The aim here is to find the biaxial strain in the (001) plane that gives SnSe (rock salt) a density of 5.971 g/cm³ within 0.020 g/cm³. All calculations were done with r2SCAN in VASP. Only -2, -1, 0, +1 and +2 % can be used as settings.

The first run, at +2 %, gives 5.854 g/cm³. The value so far is too low. Since stretching a crystal usually lowers its density, I moved to +1 %, which gave 5.959 g/cm³. This is within the tolerance of the target, so I stopped the search here.